The runs below search 9 crystals of space group P6_3mc that contain phosphorus for one with a volume per atom of 20.4 Å³, within 0.7 Å³. Candidates are taken in turn, and each is calculated with PET-MAD-S 1.6+D3(BJ) in UPET 0.3.1. For every candidate, the mean atomic mass is known in advance and is listed in the following table.

| candidate | mean atomic mass (u) |
|---|---|
| K5AuBiP | 79 |
| Al3GaPN3 | 28 |
| K5AuAsP | 62 |
| MoPBr | 69 |
| CaAlPO | 29 |
| K5AuSbP | 68 |
| Al3GaP4 | 34 |
| Ga3As2P | 65 |
| AlGa2P3 | 43 |

For crystals of space group P6_3mc that contain phosphorus, earlier results show that the mean atomic mass and the volume per atom mostly rise together, with a higher mean atomic mass usually meaning a larger volume per atom. This pattern guided which candidates were tried.

Calculating Al3GaPN3 first yields a volume per atom of 12.6 Å³.

That result is too low, so the next candidate is a crystal with a higher mean atomic mass: AlGa2P3, whose mean atomic mass is 43 u. It gives 20.1 Å³.

With 20.1 Å³, AlGa2P3 meets the target of 20.4 Å³ after two runs.